## Finding the biaxial strain in the (0001) plane at which SiC (R3m) reaches a target density

Calculations with LDA in VASP 6.6.1 are used to find the biaxial strain in the (0001) plane that brings the density of SiC (R3m) to 3.26 g/cm³, within 0.01 g/cm³. Calculations can be done at 0, +1.2, +2.4 and +3.6 % and at no other setting.

At +1.2 %, the first run gives 3.19 g/cm³. It is known that stretching a crystal usually lowers its density. With the current value too low, the search continues at 0 %, which yields 3.26 g/cm³. The result lies close enough to 3.26 g/cm³, so the search stops after two runs.